## Pressure needed to reach a target product of resistivity and mean free path for TaC (rock salt)

Goal: find the pressure at which TaC (rock salt) has a product of resistivity and mean free path of 6.97 ×10⁻¹⁶ Ω m² within 0.01 ×10⁻¹⁶ Ω m², using PBEsol calculations in the unnamed code. Sampling is restricted to 0, 4, 8, 12 and 16 GPa, with nothing in between.

Starting at 12 GPa yields 6.81 ×10⁻¹⁶ Ω m². One point cannot show which way raises the value, so a second run is made at 16 GPa: 6.77 ×10⁻¹⁶ Ω m². Following a straight line through the last two runs leads to about -4.0 GPa. At 0 GPa, nearest to that, the result is 6.96 ×10⁻¹⁶ Ω m². This falls within the tolerance, so the search for 6.97 ×10⁻¹⁶ Ω m² ends with three runs.